We search for the biaxial strain in the (110) plane that brings the minimum direct gap of Sc2AlN3 (I4/mmm) to 0.439 eV, within 0.008 eV, using rev-vdW-DF2 calculations in CP2K. All structures had been relaxed with PBE before these calculations. Calculations are available only at -2.4, -1.2, 0, +1.2 and +2.4 %.

At 0 %, the first run yields 0.423 eV. This is too low, and one run does not show which way to go. A second run at -1.2 % gives 0.364 eV. The wrong direction was taken. On the other side, +2.4 % gives 0.469 eV. The last two runs, joined by a straight line, point to about +1.4 %. The nearest setting, +1.2 %, gives 0.444 eV. The target of 0.439 eV is reached at +1.2 %, with 0.444 eV, after four runs.